The search covers 10 crystals that contain arsenic, with a target volume per atom of 14.766 Å³ and a tolerance of 0.600 Å³. The volume per atom of one candidate at a time is calculated with rVV10 in the unnamed code.

For every candidate, the mean atomic mass is known in advance, as listed here.

```
candidate    structure  mean atomic mass (u)
B6AsN5             R32                 17.48
Zr2AlRh4As        R-3m                 87.00
ZnAlGaSiAs4        I-4                 61.23
Al2B2AsN3         Pmm2                 24.07
Sb2As4Te8S        C2/m                106.40
BiAsTe3           C2/m                133.34
ZnAl2SiAs4       I-42m                 55.89
VGe2AsS5          P3m1                 47.94
TiAl2GaAs4       P-4m2                 58.91
BAs           P6_3/mmc                 42.87
```

Earlier results for crystals that contain arsenic show that a higher mean atomic mass mostly comes with a larger volume per atom. This trend guides the choice of candidates.

The first candidate is ZnAlGaSiAs4, with a calculated volume per atom of 23.245 Å³. The result is too high. The next candidate, B6AsN5, has a lower mean atomic mass (17.48 u) and gives 10.879 Å³. Linear estimation from the last two results places the target near a mean atomic mass of 31.23 u. The closest remaining candidate is Al2B2AsN3, at 24.07 u, which gives 14.353 Å³. This crystal therefore meets the criterion, and the search stops after three runs.